Target: a longitudinal speed of sound of 5.996 km/s, within 0.100 km/s. Candidates: 11 crystals of space group P-6m2. Each is calculated in turn with PET-OMAD-S, using UPET 0.3.1. From earlier calculations, the candidates have the following mean nearest-neighbour distances:

| candidate | mean nearest-neighbour distance (Å) |
|---|---|
| Re6WMo | 2.7249 |
| ZrHf3N4 | 2.2460 |
| BaAgAs | 2.9021 |
| TiAlWC | 2.2693 |
| HfAlWC | 2.3352 |
| Sc3Hf | 3.1201 |
| TiAlMoC | 2.2679 |
| Zn7Ag | 2.6856 |
| Mo2BAs | 2.3392 |
| Ta2NbN3 | 2.2096 |
| ZrAlWC | 2.3460 |

Since earlier results for crystals of space group P-6m2 mostly pair a larger mean nearest-neighbour distance with a lower longitudinal speed of sound, the search is guided by the mean nearest-neighbour distance.

The search starts with Re6WMo, which gives 4.686 km/s. Too low, so next a crystal with a smaller mean nearest-neighbour distance: ZrAlWC, at 2.3460 Å. It gives 5.751 km/s. The last two results give a linear estimate of about 2.2588 Å for the mean nearest-neighbour distance. Among the rest, TiAlMoC (2.2679 Å) is nearest. It gives 7.237 km/s. A linear estimate puts the target at a mean nearest-neighbour distance of about 2.3331 Å. HfAlWC, at 2.3352 Å, is the nearest remaining candidate and gives 5.190 km/s. The result is below the target. A smaller mean nearest-neighbour distance is needed, so TiAlWC (2.2693 Å) comes next and gives 6.094 km/s. With this result the target 5.996 km/s is met, and this crystal is the answer.